Finding the thickness of a film with (11-20) faces that gives TaNbC2 (P-6m2) a chosen mean nearest-neighbour distance

Using PBE in CP2K 2026.2, we look for the thickness of a film with (11-20) faces that brings the mean nearest-neighbour distance of TaNbC2 (P-6m2) to 2.14 Å, with a tolerance of 0.01 Å. The available settings are limited to 4.5, 6.1, 7.6 and 9.1 Å.

The first run, at 4.5 Å, gives 2.10 Å. The first run already used a setting at one end of the range, and its result came out too low. That leaves only the settings on one side, so the next run uses 7.6 Å, which gives 2.14 Å. This lies within the tolerance around the target of 2.14 Å, and the search stops after two runs.